Memo: biaxial strain in the plane normal to [001] needed to reach a target shortest interatomic distance for ScAl3 (Cu3Au type)

Target: a shortest interatomic distance of 2.792 Å for ScAl3 (Cu3Au type), within 0.004 Å. The setting varied is biaxial strain in the plane normal to [001], and the shortest interatomic distance is calculated with PBEsol using the unnamed code. Runs are available only at -3, -2.4, -1.8, -1.2, -0.6 and 0 %.

Starting at 0 % yields 2.880 Å. Current result: too high. It is known that stretching a crystal usually moves its atoms apart. That points to -1.2 %, which gives 2.845 Å. Drawing a straight line through the last two results puts the target near -3.02 %. At -3 %, the nearest setting available, the result is 2.793 Å. Since this is within tolerance, the search ends after three runs.